# Finding a target ionisation energy among sheets that contain magnesium

The task is to find, among 14 sheets that contain magnesium, a crystal with an ionisation energy of 7.772 eV, within 0.100 eV. We calculate the ionisation energy for one candidate after another, with PBE+D3(BJ) in GPAW.

The following table gives the band gap for each candidate, as obtained in earlier calculations.

| candidate | form | band gap (eV) |
|---|---|---|
| MgZnH4O4 | single layer | 2.5 |
| MgSn2O3 | 2 layers | 1.2 |
| MgI2 | turned 180°, I over I | 3.8 |
| MgGeBr6 | single layer | 1.6 |
| MgPb3I8 | single layer | 2.7 |
| MgCdI4 | 4 layers | 2.3 |
| MgCdCl4 | 3 layers | 4.0 |
| CaMg2Cl6 | 2 layers | 5.4 |
| MgAl2H8 | 2 layers | 4.6 |
| MgZnCl4 | 3 layers | 4.5 |
| MgCl2 | parallel, Cl over Mg | 6.0 |
| CaMg2I6 | 2 layers | 3.6 |
| MgHgI4 | 2 layers | 1.8 |
| MgBr2 | 4 layers | 4.6 |

In earlier results for sheets that contain magnesium, crystals whose band gap is larger mostly have an ionisation energy that is higher. This gives us a reasonable order in which to try the candidates. Our starting candidate is MgCdI4. Its ionisation energy turns out to be 6.236 eV. This is too low, so we turn to a crystal with a larger band gap: MgCdCl4, whose band gap is 4.0 eV. It gives 7.869 eV. The result lies within the tolerance, which makes this the crystal sought. No further candidates need to be checked.